Calculations with PBEsol, run in the unnamed code, are used to locate the biaxial strain in the (0001) plane at which the minimum optical phonon frequency of AlCuC2O6 (R-3) comes to 103.0 cm⁻¹, with a tolerance of 0.8 cm⁻¹. Calculations are available at -1.5, -0.75, 0, +0.75 and +1.5 % and at no other settings.

At +1.5 %, the starting point, the result is 85.2 cm⁻¹. Too low a value from the first run, made at the end of the available range, leaves only one direction open. The next run therefore uses +0.75 % and gives 91.0 cm⁻¹. Drawing a straight line through the two latest points, one expects the target at roughly -0.80 %. At -0.75 %, the nearest setting available, the calculation gives 100.6 cm⁻¹. The last step went in the right direction but not far enough, so the next run goes further, to -1.5 %. It gives 104.4 cm⁻¹. Although the results for the neighbouring settings -1.5 % and -0.75 % enclose the target of 103.0 cm⁻¹, both remain outside the tolerance. The best of them is -1.5 %, which gives 104.4 cm⁻¹. By linear interpolation the target would be reached at about -1.22 %.

In the table below, the runs are listed once more, in the order in which they were performed.

| strain (%) | min. optical phonon at Γ (cm⁻¹) |
|---|---|
| 1.5 | 85.2 |
| 0.75 | 91.0 |
| -0.75 | 100.6 |
| -1.5 | 104.4 |